Elastic constant C12 among crystals that contain indium

Goal: among 12 crystals that contain indium, find one with an elastic constant C12 of 131 GPa, within 4 GPa. Elastic constant C12 is calculated one candidate at a time with PBE in VASP 6.6.1.

For each candidate, formation energy is already known from earlier calculations:

| candidate | structure | formation energy (eV/atom) |
|---|---|---|
| InCu3O2 | R-3m | −0.46 |
| Ga2In3P5 | I-4m2 | −0.28 |
| AlIn3O6 | R3 | −1.88 |
| In2SbAs | P3m1 | −0.15 |
| NaSrIn3P4 | P-43m | −0.30 |
| Sc3InN4 | P4/mmm | −1.33 |
| Li2LaIn | Heusler | −0.33 |
| YInN2 | P4/nmm | −0.72 |
| In5AsP4 | I-4m2 | −0.23 |
| Ga3InN4 | P3m1 | −0.27 |
| In2O3 | R-3c | −1.56 |
| AlInP2 | P3m1 | −0.40 |

Earlier results on crystals that contain indium show a trend: where formation energy is higher, elastic constant C12 is mostly lower. Candidates are chosen with this in mind. Starting with Sc3InN4, the elastic constant C12 comes out as 72 GPa. This lies below the target. A crystal with a lower formation energy is tried next: AlIn3O6, at −1.88 eV/atom. The result is 140 GPa. Result too high. Next candidate In2O3, formation energy −1.56 eV/atom, higher than before. Result 133 GPa. Match found after three runs: this is the crystal that was sought.